This section identifies which of 10 crystals of space group I4/mmm reaches a density of 10.2 g/cm³ to within 0.3 g/cm³. Each candidate is calculated in turn with PBEsol in the unnamed code. The mean atomic mass of each candidate is already known and is listed below.

```
candidate  mean atomic mass (u)
Ni                         58.7
MgSi3                      27.1
Sr                         87.6
Mg                         24.3
Cr3As                      57.7
Co                         58.9
TiH2                       16.6
TiAl3                      32.2
Ni11Si4                    50.5
Mo                         96.0
```

The choice of candidates follows a trend from earlier results for crystals of space group I4/mmm: a higher mean atomic mass mostly comes with a higher density. For Ni, the first candidate, the density comes out as 9.3 g/cm³. This is below the target, so a crystal with a higher mean atomic mass is next: Co, with 58.9 u. It gives 8.6 g/cm³. Contrary to the rule of thumb, Co moved the result away from the target. The mean atomic mass thus does not determine the outcome alone, and the search goes on. To raise the result, we select Sr, with a higher mean atomic mass of 87.6 u. Its value is 2.9 g/cm³. The result for Sr moved away from the target, against the rule of thumb, so the mean atomic mass is not the only factor. The search continues. Being below the target, the result calls for a higher mean atomic mass. The next candidate, Mo at 96.0 u, gives 10.3 g/cm³. This matches the target of 10.2 g/cm³, so the search ends with this crystal.